The problem is to find the biaxial strain in the (11-20) plane at which the minimum direct gap of MgTe (wurtzite) reaches 2.95 eV, within 0.01 eV. Calculations with HSE06@PBE in GPAW are used to answer it. It should be mentioned that the crystal structures had been relaxed with PBE before these values were calculated. The search is restricted to the settings at which runs can be performed, namely 0, +0.8, +1.6 and +2.4 %.

We begin at 0 %, which yields 3.14 eV. The first run was made at the extreme setting, and the value obtained is too high. Only settings on one side remain, so +0.8 % is taken next. It gives 3.05 eV. From a linear estimate based on the last two runs, the target should be reached at about +1.69 %. The run at +1.6 %, the nearest possible setting, gives 2.95 eV. This meets the target: at +1.6 % the value is 2.95 eV, which agrees with 2.95 eV within the tolerance. In all, three runs were needed.